At which biaxial strain in the (0001) plane does the band gap of MgZnO2 (R-3m) reach 4.942 eV, within 0.009 eV? Calculations with PBE0@PBE in GPAW answer this. Structural relaxation preceded these calculations and was done with PBE. Runs could be performed at -2.4, -1.6, -0.8 and 0 % and at no other settings.

The first run, at 0 %, gives 4.875 eV. With the first run placed at the extreme end of the range and its result too low, the search could only move in one direction. -1.6 % was therefore tried next, giving 5.001 eV. By a linear estimate from the last two runs, the target lies at about -0.85 %. At -0.8 %, the nearest setting available, the value is 4.940 eV. The result falls within the tolerance, which concluded the search.